The question here is simple: which strain along [111] under uniaxial stress gives HfRu (CsCl type) a Fermi velocity of 6.68 ×10⁵ m/s, to within 0.01 ×10⁵ m/s? We answer it step by step with PBEsol calculations in FLEUR MaX-R8.1. A separate method, r2SCAN, was used to relax the crystal structures before these calculations were run. Only the following settings are available for the runs: -1.5, 0, +1.5 and +3 %.

Our first calculation is at 0 %. The result is 6.95 ×10⁵ m/s.

That is too high, and a single run cannot tell us which way to go, so we make a second run at +3 %. It gives 6.68 ×10⁵ m/s.

That falls within the tolerance, and the search is complete.